We want the pressure at which the volume per atom of Y2HfGeO7 (Cm) comes to 11.97 Å³, give or take 0.04 Å³, and we are finding it with r2SCAN in the unnamed plane-wave code. Runs are only possible at 0, 2.5, 5, 7.5 and 10 GPa.

We started at 0 GPa and got 12.40 Å³.

So far the result is too high. Since pressure lowers the volume per atom, we moved to 5 GPa next, and that gave 11.95 Å³.

We are now within the tolerance of the target, so no further runs are needed. In total the search took two runs.

For exactly 11.97 Å³, interpolation between the runs gives a setting of about 4.78 GPa.